# Which of the crystals with the Heusler structure reaches a target Fermi velocity

Among 8 crystals with the Heusler structure, we look for one with a Fermi velocity of 7.30 ×10⁵ m/s, within 0.20 ×10⁵ m/s, calculating each candidate separately with TPSS in VASP 6.6.1. The crystal structures had been relaxed with r2SCAN before these calculations.

Already available for all candidates is the mean atomic mass, shown in the table.

```json
[
  {"candidate": "Cu2AgSn", "mean atomic mass (u)": 88.4},
  {"candidate": "CoCu2Sn", "mean atomic mass (u)": 76.2},
  {"candidate": "InCuPd2", "mean atomic mass (u)": 97.8},
  {"candidate": "Cu2AuSn", "mean atomic mass (u)": 110.7},
  {"candidate": "CuPd2Sn", "mean atomic mass (u)": 98.8},
  {"candidate": "Cu2PdSn", "mean atomic mass (u)": 88.1},
  {"candidate": "AlCuPd2", "mean atomic mass (u)": 75.8},
  {"candidate": "CuPd2Ge", "mean atomic mass (u)": 87.3}
]
```

For crystals with the Heusler structure, earlier results suggest that the mean atomic mass and the Fermi velocity tend to rise together. Candidates with a higher mean atomic mass are therefore expected to have a higher Fermi velocity.

1. The first candidate is Cu2AgSn, and its Fermi velocity comes out as 12.32 ×10⁵ m/s.
2. This is too high, so a crystal with a lower mean atomic mass is tried next: AlCuPd2, whose mean atomic mass is 75.8 u. It gives 7.27 ×10⁵ m/s.

The result is close enough to 7.30 ×10⁵ m/s, so this crystal is the one the search was looking for.